### Thickness of a film with (11-20) faces needed for the target electron affinity of MgZnO2 (R-3m)

The task is to find the thickness of a film with (11-20) faces giving MgZnO2 (R-3m) an electron affinity of 3.80 eV, to within 0.01 eV. Runs are done with PBEsol in Quantum ESPRESSO 7.5. At present, runs can be done only at 4.5, 6, 7.5 and 9 Å.

The first result, at 9 Å, is 3.69 eV. Since the first run, at an extreme setting, came out too low, settings on only one side are left. Next: 6 Å, giving 3.80 eV. This is close enough to the target, and the search ends after two runs.